Finding the pressure at which GeSiC2 (R3m) reaches a target density

For GeSiC2 (R3m), the pressure is varied until the density comes to 3.343 g/cm³, within 0.060 g/cm³. The calculations use PET-MAD-S 1.6+D3(BJ) in UPET. Only the settings 0, 1, 2 and 4 GPa are available for runs.

The first run, at 0 GPa, gives 3.206 g/cm³.
Because pressure raises the density, a value that is too low calls for a move toward 2 GPa. That run gives 4.375 g/cm³.
Next is 1 GPa, between 0 GPa and 2 GPa, whose results enclose the target. It gives 3.384 g/cm³.
That meets the target of 3.343 g/cm³. Search complete.

For reference, the runs described so far, in the order they were made:

| pressure (GPa) | density (g/cm³) |
|---|---|
| 0 | 3.206 |
| 2 | 4.375 |
| 1 | 3.384 |